**Searching among films with (10-10) faces for a target work function**

This search goes through 11 films with (10-10) faces looking for a work function of 4.63 eV (tolerance 0.06 eV). Each candidate is calculated on its own, using LDA in Quantum ESPRESSO. The table below gives the mean nearest-neighbour distance of each candidate, taken from earlier calculations.

| candidate | crystal structure | film | mean nearest-neighbour distance (Å) |
|---|---|---|---|
| Mg2CdO3(10-10) | P-3m1 | 5.3 Å | 1.94 |
| Cu3Pt3Sn4Pb2(10-10) | – | 11 Å, Pb at the surface | 2.62 |
| NiPd(10-10) | R-3m | 3.8 Å | 2.42 |
| CuSn(10-10) | NiAs type | 10.6 Å | 2.53 |
| Fe2Ni(10-10) | CdI2 type | 13.5 Å | 2.32 |
| ZrN(10-10) | NiAs type | 8.2 Å | 2.21 |
| Pd2Ge(10-10) | P-62m | 17.3 Å | 2.47 |
| Ru(10-10) | hcp | 9.3 Å | 2.58 |
| Hf2CN(10-10) | R-3m | 4.6 Å | 2.08 |
| Cu3Pt3Ge2Sn4(10-10) | – | 11 Å, Ge at the surface | 2.57 |
| NbN(10-10) | NiAs type | 5.1 Å | 2.10 |

In earlier results for films with (10-10) faces, those with a larger mean nearest-neighbour distance mostly showed a larger work function. So we lean on the mean nearest-neighbour distance when choosing.

ZrN(10-10) goes first and gives 3.61 eV. Below target. Next is CuSn(10-10), with a larger mean nearest-neighbour distance (2.53 Å). Result: 4.60 eV. That matches 4.63 eV within the tolerance, so this is our crystal.